At which shear strain between [11-20] and [1-100] does the minimum direct gap of InP (wurtzite) reach 0.30 eV, within 0.01 eV? Calculations with PBE in GPAW answer this. Runs could be performed at 0, +2.25, +4.5 and +6.75 % and at no other settings.

A first calculation at 0 % gives 0.50 eV.

With the first run placed at the extreme end of the range and its result too high, the search could only move in one direction. +4.5 % was therefore tried next, giving 0.37 eV.

On a straight line through the two latest results, the target falls at about +6.9 %, and the run at +6.75 %, the nearest available setting, gives 0.30 eV.

The result falls within the tolerance, which concluded the search.

Below, each of the runs described in this section is listed in the order in which it was made.

```json
[
  {"strain (%)": 0, "minimum direct gap (eV)": 0.50},
  {"strain (%)": 4.5, "minimum direct gap (eV)": 0.37},
  {"strain (%)": 6.75, "minimum direct gap (eV)": 0.30}
]
```